Using SCAN in VASP 6.6.1, runs at several settings of share of Ge replaced by Si are made until the density of Ge (diamond) lies within 0.2 g/cm³ of 2.2 g/cm³. Only the following settings are available: 0, 12.5, 62.5, 75 and 100 %.

To begin, 0 % is tried, giving 5.3 g/cm³.

At the outermost setting the value was already too high. The remaining settings therefore all lie on one side, and 62.5 % comes next, giving 3.5 g/cm³.

The value moved toward the target without reaching it. Going further, to 75 %, gives 3.2 g/cm³.

Right direction, too short a step: 100 % is tried next and gives 2.3 g/cm³.

The search therefore ends here, after four runs, with a result close enough to 2.2 g/cm³.